The aim is to find, among 14 crystals that contain cadmium, one with a formation energy of -1.44 eV/atom ± 0.06 eV/atom. Candidates are calculated one by one with PBE in GPAW. The following table gives the mean nearest-neighbour distance of every candidate. The values come from earlier calculations.

```
candidate,mean nearest-neighbour distance (Å)
MgZn3Cd2O6 (Cm),2.0294
Cd2PbF6 (I4/mmm),2.4126
CdNi2Ru (Heusler),2.6221
In2CdGeO6 (P-6m2),2.0143
Ca2Mg2CdCuS6 (P31m),2.4827
MgCd2Te3 (I-4m2),2.8352
CdHgSeS (Pmm2),2.6102
ScCd2CuS4 (I-42m),2.4187
Zn3CdO4 (Amm2),2.0080
Zn2Cd2Se3S (Pm),2.4743
Zn2CdS3 (I-4m2),2.3975
Cd8Te6SeS (Pmm2),2.7428
ZnCd3Se4 (Cm),2.5897
Cd3P2 (Ia-3),2.5748
```

The choice is guided by earlier results for crystals that contain cadmium. In these, the formation energy is mostly higher where the mean nearest-neighbour distance is larger.

1. A first calculation on ScCd2CuS4 gives -0.90 eV/atom.
2. Too high. Next is MgZn3Cd2O6, whose mean nearest-neighbour distance is smaller at 2.0294 Å. The result is -1.47 eV/atom.

That is within the tolerance, so this crystal is the one sought. The search took two runs.